## Finding the biaxial strain in the (001) plane at which Mg2SiSnN4 (I-4) reaches a target band gap

The question is at which biaxial strain in the (001) plane the band gap of Mg2SiSnN4 (I-4) reaches 2.20 eV, within 0.01 eV. We answer it with PBEsol calculations in GPAW. The settings we can actually compute are -3, -2, -1 and 0 %, and no others.

At 0 % the result is 2.11 eV.
The first run used a setting at the end of the range. Its result was too low. Only settings on one side remain. The next run uses −1 %. It gives 2.15 eV.
The linear estimate from the last two runs is about −2.3 %. The nearest setting we can use is −2 %: 2.20 eV.
This is close enough to 2.20 eV, within the tolerance. The search ends after three runs.